The task is to find the thickness of a film with (110) faces that brings the minimum direct gap of SrC2 (I4/mmm) to 3.035 eV. A deviation of up to 0.040 eV is accepted. We use r2SCAN in VASP. Only the settings 5.8, 8.7, 11.6 and 14.6 Å are available for runs.

The search begins at 8.7 Å, with a result of 2.586 eV. The result falls short of the target. We need a second point to find the direction. At 14.6 Å we get 2.289 eV. This moved away from the target. We turn to the other side, at 5.8 Å. The result is 3.011 eV. This is close enough to the target of 3.035 eV. The search stops here.